Here we search for the biaxial strain in the (0001) plane that gives Ga4SeS3 (P3m1) a minimum direct gap of 1.122 eV, within 0.040 eV, using PBE+D3 in VASP. All structures had first been relaxed with a separate method, PBE+D3(BJ). Keep in mind that runs can be done at -1.6, -0.8, 0, +0.8 and +1.6 % and nowhere in between.

At 0 %, the first result is 1.327 eV. We are too high, and a single run says nothing about the direction. So we also run at −0.8 %, which gives 1.516 eV. Draw a straight line through the last two results: it hits the target near +0.87 %. The nearest setting we can use is +0.8 %, and it gives 1.142 eV. The search is done: +0.8 % gives 1.142 eV, close enough to 1.122 eV. It took three runs.